# Ti2VC3 (Immm): adjusting biaxial strain in the (100) plane to reach a target mean nearest-neighbour distance

This search concerns Ti2VC3 (Immm): which biaxial strain in the (100) plane gives a mean nearest-neighbour distance of 2.1102 Å, within 0.0010 Å? Each run is a PBEsol calculation in VASP 6.6.1. We can only run the calculations at -1, -0.5, 0, +0.5 and +1 %.

The first run, at +0.5 %, gives 2.1079 Å.
Our value is too low, and stretching a crystal usually moves its atoms apart. The search therefore moves to +1 %, where we get 2.1103 Å.
This is within the tolerance, so the search ends here.